### Finding the share of Sb replaced by As that gives GaSb (zinc blende) the wanted mean nearest-neighbour distance

Goal: find the share of Sb replaced by As at which GaSb (zinc blende) has a mean nearest-neighbour distance of 2.60 Å, give or take 0.01 Å. Method: PBE in GPAW. For this check, the available settings are 0, 25, 50, 75 and 100 %, so the answer has to come from one of those.

Run 1 at 100 % comes out at 2.50 Å. The value from the first run is too low, and that run used the end setting of the range. So the only settings worth trying are on the opposite side. With 75 % the result is 2.54 Å. That moved toward the target but fell short. The next run, at 50 %, gives 2.57 Å. A straight line through the last two runs reaches the target at about 25 %. The nearest available setting is 25 %, which gives 2.60 Å. Good enough. The search ends here, after four runs in total.